Calculations with PBE in SIESTA are used to find a strain along [11-20] under uniaxial stress for Ti2InC (P6_3/mmc). At that setting, the density should equal 6.03 g/cm³ within 0.01 g/cm³. Calculations are available only at the following settings: 0, +0.75, +1.5 and +2.25 %.

We begin at +0.75 %. The result is 6.01 g/cm³. The current value is too low. We recall that stretching a crystal usually lowers its density. This points to 0 % as the next setting, and the calculation gives 6.04 g/cm³. This is within the tolerance. No further run is needed. An interpolation between the runs places the exact value of 6.03 g/cm³ at about +0.250 %.